Finding a target volume per atom among crystals that contain rhenium

The task is to find, among 13 crystals that contain rhenium, a crystal whose volume per atom is 20.292 Å³ within 0.100 Å³. I run PBE+D3(BJ) in VASP 6.6.1 for one candidate after another. I list the known mean atomic mass for each candidate here.

| candidate | structure | mean atomic mass (u) |
|---|---|---|
| ReMo3Se8 | Imm2 | 92.2 |
| ReMo3Te4S4 | Pm | 92.7 |
| VReS4 | P-6m2 | 60.9 |
| ReW3Se7S | P3m1 | 110.2 |
| ReMoP2Br2 | P-6m2 | 84.0 |
| ReW3Se4S4 | P3m1 | 98.5 |
| VReTeSe3 | P3m1 | 100.3 |
| TaReS4 | Pm | 82.6 |
| ReMoSeS3 | Pmm2 | 76.2 |
| ReWSe4 | Cm | 114.3 |
| VReTe3S | P3m1 | 108.7 |
| Re2W2TeSe7 | P3m1 | 118.4 |
| HfReSeS3 | P3m1 | 90.0 |

To pick candidates, I rely on what earlier results show for crystals that contain rhenium: those with a higher mean atomic mass mostly have a larger volume per atom. For TaReS4, the first candidate, I get a volume per atom of 17.608 Å³. Since the value is too low, I move to ReWSe4, whose mean atomic mass is higher at 114.3 u. The result is 19.737 Å³. The result is below the target. I therefore choose Re2W2TeSe7, with a higher mean atomic mass of 118.4 u, and get 20.346 Å³. With this result I have found the crystal I was looking for.